At which pressure does BaHfTi2O6 (R32) have a density of 7.43 g/cm³, to within 0.02 g/cm³? We address this with PBEsol calculations in VASP. Only the settings 0, 3, 6 and 9 GPa were available for the runs.

The starting point is 0 GPa. It gives 7.05 g/cm³.

The result so far is too low. It is known that pressure raises the density. The next run therefore uses 6 GPa. It gives 7.31 g/cm³.

A straight line through the last two runs reaches the target at about 8.8 GPa. The nearest available setting is 9 GPa. It gives 7.42 g/cm³.

This value meets the target of 7.43 g/cm³ within the tolerance. The search is complete.